Screening crystals of two elements for a target density

Target: a density of 8.81 g/cm³, within 0.50 g/cm³, among 14 crystals of two elements. Each candidate is calculated separately with PBEsol+D3 in GPAW.

Here is the known mean atomic mass for every candidate:

\begin{tabular}{lr}
\hline
candidate & mean atomic mass (u) \\
\hline
HfN (rock salt) & 96 \\
CaO (rock salt) & 28 \\
NbB2 (P6/mmm) & 38 \\
FePt (P4/mmm) & 125 \\
NiPt3 (Cu3Au type) & 161 \\
Al2Pt (antifluorite) & 83 \\
VSe2 (CdI2 type) & 70 \\
MgS3 (Pmm2) & 30 \\
MgO2 (R-3m) & 19 \\
AlRu (CsCl type) & 64 \\
HfN (zinc blende) & 96 \\
TiPd (CsCl type) & 77 \\
NbRh (P4/mmm) & 98 \\
HfB2 (P6/mmm) & 67 \\
\hline
\end{tabular}

For crystals of two elements, previous results show the density is mostly higher where the mean atomic mass is higher. We use this to pick the next candidate.

Candidate 1 is MgS3, with a density of 2.81 g/cm³. The result is below the target, so the next candidate should have a higher mean atomic mass. TiPd has 77 u and comes out at 8.58 g/cm³. That is the one. Finished after two runs.